I want to find the share of Si replaced by Hf at which Si2GeN4 (Pm) has a maximum zone-centre vibration frequency of 970.1 cm⁻¹, within 9.0 cm⁻¹. For this, I run PET-OMAD-S calculations in UPET. The protocol allows runs at 25, 50, 75 and 100 % and at no other settings.

Run 1 is at 100 %. It gives 875.5 cm⁻¹. 75 % is my second choice: the first run sat at one end of the available settings and returned a value that was too low, so the remaining options all lie on one side. The run with 75 % gives 930.6 cm⁻¹. A straight line through the last two runs reaches the target at about 57 %. The nearest available setting is 50 %, which gives 968.2 cm⁻¹. That meets the target of 970.1 cm⁻¹ within the tolerance, and the search ends after three runs.